**Finding the share of N replaced by C at which Sc2AlN3 (P2/m) reaches the wanted distance to the site's neighbours**

My goal was a distance to the site's neighbours of 2.1964 Å for Sc2AlN3 (P2/m), within 0.0010 Å, by adjusting the share of N replaced by C. I did the calculations in VASP at the PBE level. I can't choose the setting freely. The runs can be done at 0, 4.17, 8.33 and 16.67 % and at no other values.

Starting at 16.67 %, I got a value of 2.2229 Å.

The value from my first run was too high, and that run had used the last setting available in that direction. That left one side only, so I tried 4.17 % and got 2.1970 Å. Close enough to the target, so I stopped here.